**Search for a target effective electron mass among crystals of space group P4mm that contain oxygen**

To find which of 11 crystals of space group P4mm that contain oxygen had an effective electron mass of 0.228 mₑ (tolerance 0.030 mₑ), I calculated the effective electron mass candidate by candidate using VASP with PBE. The minimum direct gap of each candidate was already known from earlier calculations:

```
candidate      minimum direct gap (eV)
KYTaBiO6                         2.235
BaHfSO2                          2.852
KLaTaBiO6                        1.703
Ba2SrTi3O9                       2.375
Mg2ZnGeO4                        1.731
Ba4ZrHf3S2O10                    2.306
HfTi2Pb3O9                       2.694
Mg2ZnCdO4                        1.732
KScTaBiO6                        2.084
SrTi2SnO6                        2.253
SrSn2PbO6                        1.694
```

I relied on a trend seen in earlier results for crystals of space group P4mm that contain oxygen: a larger minimum direct gap mostly came with a larger effective electron mass.

I started with HfTi2Pb3O9, which gave 0.928 mₑ.

Since the value was too high, I went for SrSn2PbO6, with a smaller minimum direct gap of 1.694 eV. It came out at 0.216 mₑ.

That matched the target of 0.228 mₑ within the tolerance, which made this crystal the answer.